Finding the pressure at which the mean nearest-neighbour distance of Pd (fcc) is 2.765 Å, within 0.002 Å, took several r2SCAN calculations in the unnamed plane-wave code, which I describe below. Runs are possible only at 0, 2, 4, 6 and 8 GPa, so that is the set of settings to choose from.

My starting point was 4 GPa, and the result there was 2.745 Å. The value so far was too low, and since pressure usually brings the atoms closer together, the next setting had to lie on the side that corrects this. I chose 2 GPa, which gave 2.754 Å. A straight line through the last two runs reaches the target at about -0.4 GPa, and the nearest setting available is 0 GPa, which gave 2.764 Å. Since this lies within the tolerance, the search was complete after three runs.